Solving for the biaxial strain in the (001) plane at which GaCuSiO4 (Cc) reaches a target band gap

The question is at which biaxial strain in the (001) plane the band gap of GaCuSiO4 (Cc) reaches 0.87 eV. A tolerance of 0.01 eV is allowed. Calculations with r2SCAN in the unnamed code answer it. The available settings are -1, -0.5, 0, +0.5 and +1 %. No others can be used.

At 0 %, the first run yields 0.94 eV.

The value is too high. With one run, the direction is unclear. We add a run at +0.5 %, with result 0.97 eV.

The linear estimate from the last two runs is about -1.17 %. We run the nearest setting, -1 %. The result is 0.87 eV.

The result is close enough to 0.87 eV. No further run is needed.